The task is to find the pressure at which AlInAs2 (R3m) has a band gap of 0.92 eV, to within 0.02 eV. The calculations use PBEsol in GPAW 26.7.0. Only the following settings are available for runs: 0, 2, 4 and 8 GPa.

Starting at 0 GPa, we find 0.53 eV. An initial calculation at the limit of the range gave a value below the target. Only settings in one direction are therefore left, and 4 GPa follows with 0.84 eV. Still short of the target, we go on in the same direction to 8 GPa, which yields 0.91 eV. Since this is within the tolerance, the search is finished after three runs.

Here is the full list of runs from this exercise, kept in the order of calculation.

```
pressure (GPa)  band gap (eV)
0                        0.53
4                        0.84
8                        0.91
```